Among 9 crystals that contain carbon, a crystal with an elastic constant C11 of 279.0 GPa, within 10.0 GPa, was sought. Candidates were calculated one after another with MACE-MPA-0+D3(BJ) in MACE 0.3.16.

The table below lists the volume per atom of the candidates, as obtained in earlier calculations.

| candidate | structure | volume per atom (Å³) |
|---|---|---|
| YScCO | P6_3mc | 15.269 |
| GeC | zinc blende | 12.120 |
| Si4SnC5 | I-4m2 | 11.320 |
| CSO | R3m | 23.244 |
| Pb2CO2 | I-4m2 | 16.807 |
| Si4SnC5 | P3m1 | 11.397 |
| TiSiC2 | P6_3mc | 11.545 |
| NaAgCO3 | P6_3/mmc | 12.904 |
| HfSiC2 | P6_3mc | 13.164 |

Earlier results for crystals that contain carbon showed that those with a larger volume per atom mostly had a lower elastic constant C11, and this guided the choice of candidates.

The first candidate was HfSiC2, whose elastic constant C11 came out as 218.6 GPa. As the result lay below the target, Si4SnC5 (P3m1) was taken next for its smaller volume per atom of 11.397 Å³, and it gave 394.1 GPa. A straight line through the last two results placed the target at a volume per atom of about 12.556 Å³. Of the remaining candidates, NaAgCO3 came nearest, with 12.904 Å³, and gave 126.2 GPa. The last two results, joined by a straight line, pointed to a volume per atom of about 12.044 Å³. The nearest remaining candidate, GeC with 12.120 Å³, gave 279.4 GPa. This crystal therefore matched the target of 279.0 GPa, and the search was complete after four runs.